The question here is what thickness of a film with (100) faces brings the electron affinity of InHO2 (Pmn2_1) to 4.88 eV, to within 0.01 eV. Calculations with PBE+D4 in VASP answer it. The geometries used here were relaxed with PBE first. The runs are limited to the following settings: 6.7, 10, 13.3 and 16.7 Å.

Run 1 at 10 Å comes out at 4.97 eV. The value is above the target, but one run says nothing about the slope. A second run at 13.3 Å gives 4.91 eV.

Still short of the target in the right direction, so I continued to 16.7 Å and got 4.88 eV. That meets the target of 4.88 eV within the tolerance. The search is finished.

A summary of each run follows, listed in the order it was done.

```
thickness (Å)  electron affinity (eV)
10                               4.97
13.3                             4.91
16.7                             4.88
```